**A step-by-step search among crystals of two elements for a target volume per atom**

Our task is to find a crystal. It should have a volume per atom of 16.74 Å³, within 0.40 Å³. The candidates are 9 crystals of two elements, and we calculate them one by one with PBE+D4 in GPAW 26.7.0.

Here are the candidates with their mean atomic mass. These values are known in advance.

```
candidate           mean atomic mass (u)
SbAs (R3m)                          98.3
GdIn3 (Cu3Au type)                 125.4
ZrSe2 (CdI2 type)                   83.1
DyS (CsCl type)                     97.3
AuSn (NiAs type)                   157.8
PtSe2 (CdI2 type)                  117.7
MnS (rock salt)                     43.5
Al2O3 (P-6m2)                       20.4
GaAs (Cmmm)                         72.3
```

Earlier results for crystals of two elements show a trend. Those with a higher mean atomic mass mostly have a larger volume per atom. We use this to guide our choice.

The search starts at ZrSe2. There the volume per atom is 24.86 Å³. This result is too high. So we pick a crystal with a lower mean atomic mass. We choose Al2O3, whose mean atomic mass is 20.4 u. It gives 10.42 Å³. By a straight line through the last two points, the target lies near 47.8 u in mean atomic mass. MnS (43.5 u) is nearest and gives 15.17 Å³. This result is too low. So we pick a crystal with a higher mean atomic mass. We choose GaAs, whose mean atomic mass is 72.3 u. It gives 19.13 Å³. After four runs, the search has not found the crystal it was looking for. The search rule and the results so far both point to a mean atomic mass between 43.5 u and 72.3 u. We checked the remaining candidates against this range. None of them falls inside it. For comparison, the closest result was 15.17 Å³, for MnS.